## Matching a chosen mean nearest-neighbour distance within crystals of space group I4/mmm

Aim: find among 12 crystals of space group I4/mmm one whose mean nearest-neighbour distance is 2.51 Å, within 0.04 Å. Candidates are run one by one with PET-OMAD-S in UPET. Each candidate's mean atomic mass is already on hand and is given in the table below.

```
candidate  mean atomic mass (u)
YCo2Ge2                    70.4
InBi2N3                    95.8
ScNi2Si2                   43.7
TaNb3C2N2                  64.0
Nb2W3                     147.5
LaCd4                     117.7
MgGe2SeS2                  52.1
YAl2GaN4                   33.6
Cd4CCl4                    67.1
LiAu2P2                    92.6
YIn2BN4                    48.2
Pb3Te2Se                  159.3
```

Earlier results for crystals of space group I4/mmm show that those with a higher mean atomic mass mostly have a larger mean nearest-neighbour distance, which guides the choice here. The first candidate is YAl2GaN4, and its mean nearest-neighbour distance comes out as 2.04 Å. That is too low, so a crystal with a higher mean atomic mass is next: LiAu2P2, whose mean atomic mass is 92.6 u. It gives 2.51 Å. This is the crystal we were looking for, so the search stops here.